The question is which of 14 crystals with the wurtzite structure has a lattice parameter c of 7.6095 Å, within 0.0600 Å. The lattice parameter c is calculated with r2SCAN in VASP, one candidate at a time.

Each candidate's mean atomic mass, which is known in advance, appears in the following table.

```json
[
  {"candidate": "AuCl", "mean atomic mass (u)": 116},
  {"candidate": "BSb", "mean atomic mass (u)": 66},
  {"candidate": "HgS", "mean atomic mass (u)": 116},
  {"candidate": "GaP", "mean atomic mass (u)": 50},
  {"candidate": "GaN", "mean atomic mass (u)": 42},
  {"candidate": "GaSb", "mean atomic mass (u)": 96},
  {"candidate": "RuAs", "mean atomic mass (u)": 88},
  {"candidate": "CuBr", "mean atomic mass (u)": 72},
  {"candidate": "SiGe", "mean atomic mass (u)": 50},
  {"candidate": "CdSe", "mean atomic mass (u)": 96},
  {"candidate": "PtS", "mean atomic mass (u)": 114},
  {"candidate": "GaBi", "mean atomic mass (u)": 139},
  {"candidate": "AgI", "mean atomic mass (u)": 117},
  {"candidate": "GaAs", "mean atomic mass (u)": 72}
]
```

The choice was guided by earlier results for crystals with the wurtzite structure, in which a higher mean atomic mass usually accompanied a larger lattice parameter c.

The first candidate is CdSe, whose lattice parameter c comes out as 7.0836 Å. The value being too low, the search turns to AgI, which has a higher mean atomic mass (117 u). Its calculated value is 7.5916 Å. The target is reached by AgI, whose value is 7.5916 Å.